Goal: find the thickness of a film with (11-20) faces at which Al2SbP (R3m) has an ionisation energy of 4.74 eV, within 0.04 eV. We use PBE calculations in GPAW. Values are available at 4.1, 8.3, 12.4 and 16.6 Å. Other settings have no entries.

At 4.1 Å, the first run gives 5.54 eV. The first run used a setting at one end of the range. Its result was too high. Only settings on one side are left. The next run uses 8.3 Å and gives 5.13 eV.

The last step went the right way but not far enough. The next run is at 12.4 Å, further on. It gives 4.88 eV. This is closer, but not close enough. We go further, to 16.6 Å. The result is 4.75 eV. That is within the tolerance. In total the search took four runs.